At what biaxial strain in the (001) plane does the volume per atom of NaFeO2 (C2/m) come to 10.35 Å³, within 0.03 Å³? To answer this, we ran calculations with PBEsol in Quantum ESPRESSO at a sequence of settings. Our runs are restricted to -2, -1, 0, +1 and +2 %, which means any answer must come from among these points.

The first run, at 0 %, gave 10.50 Å³. Since stretching a crystal usually gives it more volume, and the value found so far was too high, the search shifted to -2 %, where the result was 10.19 Å³. A linear estimate from the latest two points places the target at roughly -1.0 %, and the run at the nearest setting, -1 %, returned 10.34 Å³. This brought the search to an end after three runs: the setting -1 % gives 10.34 Å³, as close to 10.35 Å³ as required.